The band gap of crystals that contain zinc: a search for a wanted value

We now ask which of 11 crystals that contain zinc has a band gap of 3.91 eV, within 0.10 eV. The band gap is calculated with HSE06@PBE in GPAW 26.7.0, one candidate at a time. The crystal structures used here had been relaxed beforehand with LDA. The following table shows the mean atomic mass for all candidates, taken as known.

| candidate | mean atomic mass (u) |
|---|---|
| Mg5ZnO6 (P-3m1) | 23.57 |
| MgZn2CdO4 (Pmm2) | 41.43 |
| Zn2GeSe2S2 (Fmm2) | 60.78 |
| MgZn2O3 (Imm2) | 33.84 |
| Zn2CdHg2Te5 (Cm) | 128.23 |
| MgZn2Te3 (Imm2) | 89.64 |
| BaSrZnMoO6 (F-43m) | 48.23 |
| Mg7ZnO8 (Cmmm) | 22.72 |
| MgZn2S3 (Cm) | 41.87 |
| Zn4CdSnO6 (R3) | 49.05 |
| MgZnSe2 (P3m1) | 61.91 |

To choose among the candidates, we use a trend seen in earlier results for crystals that contain zinc: those with a higher mean atomic mass mostly show a smaller band gap.

The first candidate is Zn2GeSe2S2, and its band gap comes out as 2.82 eV. We are below the target, and a crystal with a lower mean atomic mass comes next: MgZn2O3, at 33.84 u. Its result is 3.38 eV. This is too low, so we turn to a crystal with a lower mean atomic mass: Mg7ZnO8, whose mean atomic mass is 22.72 u. It gives 5.74 eV. A linear estimate gives a mean atomic mass of about 31.34 u. Among the remaining candidates, Mg5ZnO6 comes closest at 23.57 u. It gives 5.68 eV. So the search ends without a match. Taking the results so far together with the rule that guided the search, the crystal we want should have a mean atomic mass between 23.57 u and 33.84 u, yet none of the candidates we have not tried falls in that range. The closest we came was MgZn2O3, at 3.38 eV.